The task is to find the biaxial strain in the (001) plane that gives Ti4H5 (P-42m) an in-plane stress of -2.05 GPa, to within 0.40 GPa. The in-plane stress is calculated with PBEsol in VASP. Only the settings -3, -1.5, +1.5 and +3 % can be computed.

Starting at +3 %, we obtain 3.63 GPa. At this stage the value is too high. Because more stretching needs more tensile stress, the search moves to -1.5 %. The result is -2.17 GPa. This lies within the tolerance. The search ends here.